### Which share of Hf replaced by Ge gives HfSiO4 (P2_1) the wanted formation energy

The question is at which share of Hf replaced by Ge the formation energy of HfSiO4 (P2_1) reaches −3.191 eV/atom, within 0.040 eV/atom. I answered it with r2SCAN calculations in the unnamed plane-wave code. Settings other than 0, 25, 50, 75 and 100 % cannot be run.

The first setting is 25 %. The result is −3.001 eV/atom. This is above the target, and the direction is not yet known. A second run at 75 % gives −2.571 eV/atom. Drawing a straight line through the last two results puts the target near 3 %. I ran the nearest setting, 0 %, and got −3.190 eV/atom. This lies within the tolerance of the target, which ends the search.